The question is at which strain along [010] under uniaxial stress the density of Li2ScTaS4 (P2/m) reaches 4.616 g/cm³, within 0.007 g/cm³. This can be answered with calculations using PET-MAD-S 1.6 in UPET 0.3.1. Runs can be set up at -3, -1.5, 0, +1.5 and +3 %, but not at any setting other than these.

Starting at 0 %, the calculation gives 4.545 g/cm³. Here it helps to recall that stretching a crystal usually lowers its density. The value is currently too low, so the next run uses -1.5 % and gives 4.582 g/cm³.

The linear estimate from the last two runs is about -2.9 %. The nearest setting I can use is -3 %, and it gives 4.620 g/cm³. This result is close enough to 4.616 g/cm³, and the search ends after three runs.